The aim here is to find the biaxial strain in the (010) plane at which ZnCdSi2O6 (Cm) has a volume per atom of 9.75 Å³ to within 0.02 Å³. We address this with PET-OMat-S in UPET 0.3.1. Runs are available at -1.5, -0.75, 0, +0.75 and +1.5 % and at no other settings.

Our first calculation was done at 0 %. It yields 9.95 Å³. The value so far is too high. Since stretching a crystal usually gives it more volume, the next run moved to -0.75 %, which gave 9.84 Å³.

The linear estimate based on the last two runs is about -1.36 %. Running at -1.5 %, the nearest setting on offer, gives 9.74 Å³. This is within the tolerance of the target value, so the search ends here after three runs.